### Finding the share of S replaced by Se that gives NaYS2 (R-3m) the wanted lattice parameter c

The question addressed here is at which share of S replaced by Se the lattice parameter c of NaYS2 (R-3m) reaches 20.551 Å, within 0.050 Å, and calculations with GPAW 26.7.0 at the PBEsol level are used to answer it. In practice this question can only be addressed at 0, 33.3, 50, 83.3 and 100 %, since these are the only settings at which runs are possible.

The search begins at 33.3 %, where the result is 20.069 Å.

Being too low, the value calls for a second run to find the direction, and at 83.3 % this yields 20.524 Å. The result is therefore close enough to the target, and the search concluded after two runs.